**Tuning the birefringence of ZrO2 (P4_2/nmc) by biaxial strain in the (001) plane**

The aim of this search is to find the biaxial strain in the (001) plane at which the birefringence of ZrO2 (P4_2/nmc) reaches -0.19, within 0.01. Each setting is checked by a calculation with PBE in VASP. The available settings are 0, +1.2, +2.4 and +3.6 %, and runs at any other setting are not possible.

Starting at 0 %, the workflow obtains -0.16. With the starting setting at the edge of what is available and its result above the target, the search can only proceed in one direction. It moves to +1.2 %, where the calculation returns -0.19. Since the result falls inside the tolerance, the search is complete after two runs.